The static permittivity of NaLi5P2 (P3m1) depends on the biaxial strain in the (0001) plane, and PBEsol runs in VASP are used to find where it reaches 12.99, within 0.07. Calculations can be performed at -2, -1, 0, +1 and +2 % only.

The first run, at -1 %, gives 11.82. The value is below the target, and the direction is not yet known. A second run is made at +1 %, giving 12.53. Drawing a straight line through the last two results puts the target near +2.3 %. The next run uses +2 % and gives 12.96. With this result inside the tolerance, the workflow finishes after three runs.